**Tuning the lattice parameter b of ZnSnSb2 (I-42d) by share of Sb replaced by P**

Question: at which share of Sb replaced by P does the lattice parameter b of ZnSnSb2 (I-42d) reach 8.528 Å, within 0.040 Å? Answered by calculations with MACE-MPA-0+D3(BJ) in MACE. Restriction: the setting is limited to 0, 25, 50, 87.5 and 100 %.

Starting at 87.5 %: 8.090 Å. The result falls short of the target. To find the direction, a second run is made at 50 %, giving 8.414 Å. By a straight line through the last two points, the target lies at about 37 %. Next run at 25 %, the nearest possible setting, gives 8.610 Å. Search ended without a match. Adjacent settings 25 % and 50 % bracket 8.528 Å, yet neither is within the tolerance. The nearer result is that of 25 %, 8.610 Å. By linear interpolation, the target would be reached at about 35 %.